## Finding a target density among crystals of space group Pbcn that contain oxygen

The goal is to find, among 8 crystals of space group Pbcn that contain oxygen, one with a density of 4.75 g/cm³ ± 0.09 g/cm³. Each candidate is calculated with PET-MAD-S 1.6+D3(BJ) in UPET.

The mean atomic mass of each candidate is already known:

| candidate | mean atomic mass (u) |
|---|---|
| Sc2O3 | 27.58 |
| TiO2 | 26.62 |
| La2O3 | 65.16 |
| Ga2O3 | 37.49 |
| Y2O3 | 45.16 |
| GeO2 | 34.88 |
| CaNb2O6 | 35.76 |
| Al2O3 | 20.39 |

For crystals of space group Pbcn that contain oxygen, earlier results link a higher mean atomic mass to a higher density in most cases. This trend guides which candidate is tried next.

1. We start with Sc2O3. Its density comes out as 4.10 g/cm³.
2. That is too low, so a crystal with a higher mean atomic mass comes next: CaNb2O6, with a mean atomic mass of 35.76 u. It gives 4.81 g/cm³.

This crystal matches the target of 4.75 g/cm³, and the search ends after two runs.